So, for LaYGa4Pt4 (P4mm), we're looking for the pressure where the density comes out at 11.48 g/cm³, within 0.07 g/cm³. Each run is an r2SCAN calculation in the unnamed plane-wave code. The runs available to us cover 0, 4, 8, 12 and 16 GPa, and nothing in between.

Starting with 0 GPa, the result is 11.34 g/cm³. So far the result is too low. We know that pressure raises the density. That points us to 4 GPa, which comes out at 11.67 g/cm³. No available setting works. The target of 11.48 g/cm³ lies between the results for 0 GPa and 4 GPa, two neighbouring settings, yet both miss the tolerance. Of the two, 0 GPa is closest with 11.34 g/cm³. Drawing a line between them, we would hit the target near 1.7 GPa.